Using SevenNet 0.13.0 with SevenNet-l3i5, candidates from 13 crystals of space group P4/mmm that contain ruthenium are calculated one by one until the elastic constant C12 matches 240 GPa within 6 GPa. Known from earlier calculations, the formation energy of each candidate is given in the following table.

| candidate | formation energy (eV/atom) |
|---|---|
| NaLaRu2O6 | −1.646 |
| TaCo2Ru | −0.234 |
| NiRuGe2 | −0.151 |
| CaRuSeO2 | −1.144 |
| Al5Cu3Ru2 | −0.468 |
| Ti2MnRu | −0.562 |
| TiCo2RuSi8 | −0.394 |
| TiRuCN | −0.182 |
| KLaRu2O6 | −1.681 |
| LiLaRu2O6 | −1.601 |
| NiPtRu2 | 0.112 |
| V2MnRu | −0.336 |
| RbLaRu2O6 | −1.647 |

Earlier results for crystals of space group P4/mmm that contain ruthenium show that those with a higher formation energy mostly have a higher elastic constant C12, and this guides the choice.

1. As a first candidate, KLaRu2O6 gives 93 GPa.
2. With the value below the target, TaCo2Ru is chosen for its higher formation energy of −0.234 eV/atom. It yields 252 GPa.
3. Taking a straight line through the last two points, the target falls at a formation energy of about −0.343 eV/atom. Nearest among the rest is V2MnRu at −0.336 eV/atom, giving 242 GPa.

The search among the candidates therefore ends with this crystal, whose result lies within the tolerance.